How to tune the maximum zone-centre phonon frequency without LO shift of WMoS4 (P-6m2) through the biaxial strain in the (0001) plane

Our goal is a maximum zone-centre phonon frequency without LO shift of 462.5 cm⁻¹ for WMoS4 (P-6m2), within 0.9 cm⁻¹, and the setting we can change is the biaxial strain in the (0001) plane. We find it by running PBE+D3(BJ) calculations in VASP 6.6.1. The settings available to us are limited to -2, -1, 0, +1 and +2 %, so the search has to stay within these values.

To start, we run the calculation at 0 %. It gives 467.1 cm⁻¹. The value is above the target. With only one result, we do not yet know which direction lowers it, so we try −1 % next and get 471.2 cm⁻¹. If we draw a straight line through the last two results, it meets the target at roughly +1.1 %. We take the closest available setting, +1 %, and get 462.6 cm⁻¹. Because this is within the tolerance, the search is finished after three runs.